Selection among crystals that contain iridium by maximum zone-centre phonon frequency without LO shift

One of 14 crystals that contain iridium is to be identified whose maximum zone-centre phonon frequency without LO shift comes to 577.9 cm⁻¹, within 10.0 cm⁻¹. The candidates are calculated in turn with r2SCAN in VASP.

Values of the mean nearest-neighbour distance are available for every candidate from prior calculations. They are given in the table.

| candidate | structure | mean nearest-neighbour distance (Å) |
|---|---|---|
| Ir2P | antifluorite | 2.41 |
| PaIr3 | Cu3Au type | 2.88 |
| CaIr2 | cubic Laves | 2.82 |
| Co3IrSi4 | R3 | 2.32 |
| TaCo2Ir | P4/mmm | 2.63 |
| ZrIrSb | half-Heusler | 2.74 |
| LaIrP | I4_1md | 2.63 |
| Ba2IrO4 | I4/mmm | 2.22 |
| InIr3 | Cu3Au type | 2.80 |
| IrSbSe | P2_13 | 2.58 |
| TaIr3 | Cu3Au type | 2.76 |
| IrS2 | rutile | 2.33 |
| IrRu | P4/mmm | 2.70 |
| GaIr3 | Cu3Au type | 2.72 |

Earlier results for crystals that contain iridium show that those with a larger mean nearest-neighbour distance mostly have a lower maximum zone-centre phonon frequency without LO shift. This guides the choice of the next candidate.

The first candidate is TaCo2Ir, whose maximum zone-centre phonon frequency without LO shift comes out as 245.9 cm⁻¹. Being below the target, the result points to a crystal with a smaller mean nearest-neighbour distance. For Co3IrSi4, with 2.32 Å, the calculation gives 439.1 cm⁻¹. Too low a result calls for a smaller mean nearest-neighbour distance. The candidate Ba2IrO4, at 2.22 Å, gives 573.3 cm⁻¹. Since this crystal matches the target of 577.9 cm⁻¹, the search concludes with it.